This workflow looks for the pressure that brings the Fermi velocity of LaC2 (I4/mmm) to 8.045 ×10⁵ m/s, allowing a deviation of 0.020 ×10⁵ m/s, and answers the question with LDA calculations in Quantum ESPRESSO. No runs can be made between the listed settings, which are 0, 2.5, 5, 7.5 and 10 GPa.

The search begins at 0 GPa, where the calculation gives 7.567 ×10⁵ m/s. With the starting setting at the edge of what is available and its result below the target, the search can only proceed in one direction. It moves to 2.5 GPa, where the calculation returns 7.702 ×10⁵ m/s. Drawing a straight line through the two most recent results puts the target near 8.9 GPa, so the next run uses the closest available setting, 10 GPa, and obtains 8.034 ×10⁵ m/s. After three runs, the setting 10 GPa gives 8.034 ×10⁵ m/s, close enough to 8.045 ×10⁵ m/s to end the search.